We want the strain along [100] under uniaxial stress that brings the transverse strain of Fe2Ni9Pt (P4/mmm) to −0.7 %, give or take 0.1 %. Calculations with PET-OMat-S, run in UPET 0.3.1, are used to find it. We can run at -2, -1, +1 and +2 % and at no other settings.

A first calculation at −1 % comes out at 0.4 %.
Current result too high. Physically, a crystal that is stretched in one direction usually shrinks across it. That points towards +2 %, which returns −0.7 %.
That is near enough to −0.7 %. Search finished after two runs.